Target: a mean nearest-neighbour distance of 2.505 Å, within 0.006 Å. Candidates: 8 crystals of space group P4/mmm that contain nickel. Method: PBE in VASP, one candidate per run. The known mean atomic masses of the candidates are as follows.

```
candidate   mean atomic mass (u)
MnNi6Pt                     75.3
InNi6Sn                     73.2
In2CoNi                     86.8
Fe3Ni2Pt                    80.0
Co2NiRu                     69.4
Ni2W3                      133.8
Al10Ni3Rh2                  43.4
Mn2ZnNi                     58.5
```

For crystals of space group P4/mmm that contain nickel, mean atomic mass and mean nearest-neighbour distance mostly rise together in earlier results. A higher mean atomic mass therefore suggests a larger mean nearest-neighbour distance.

We start with InNi6Sn. It gives 2.636 Å. This is too high, so a crystal with a lower mean atomic mass is next: Al10Ni3Rh2, with 43.4 u. It gives 2.497 Å. Since this is too low, a crystal with a higher mean atomic mass is taken next: Mn2ZnNi, with a mean atomic mass of 58.5 u, which gives 2.552 Å. The search ended without a match. The results so far and the search rule place the wanted mean atomic mass between 43.4 u and 58.5 u. No untried candidate falls in that range. The closest result was that of Al10Ni3Rh2, at 2.497 Å.